Which of 12 crystals that contain fluorine has a bulk modulus of 93.94 GPa, within 3.00 GPa? We calculate the bulk modulus for one candidate at a time, with SevenNet-0 in SevenNet 0.13.0.

Here is the volume per atom of each candidate, as found in earlier calculations.

```
candidate         structure  volume per atom (Å³)
KTiTlF6                P3m1                16.690
CsNaPb2F6                R3                20.753
Rb2CdHgF6             Fm-3m                19.090
RbCaCO3F              P-6m2                15.653
CoNiF4                 Cmmm                11.764
RbF             zinc blende                31.196
Li2F              CdI2 type                12.917
Ag2F              CdI2 type                15.596
Ge2OF5                 C2/m                12.137
EuZrS2F2               P4mm                16.091
RbHgF3     cubic perovskite                19.878
MgMn2F6               P-3m1                11.459
```

Earlier results show a rule for crystals that contain fluorine: if the volume per atom is larger, the bulk modulus is mostly lower. The choice follows this rule.

We start with RbHgF3. Its bulk modulus comes out as 44.81 GPa. Since the value is too low, the next candidate has a smaller volume per atom: MgMn2F6 with 11.459 Å³, giving 95.70 GPa. That is close enough to the target of 93.94 GPa, so this crystal is the answer.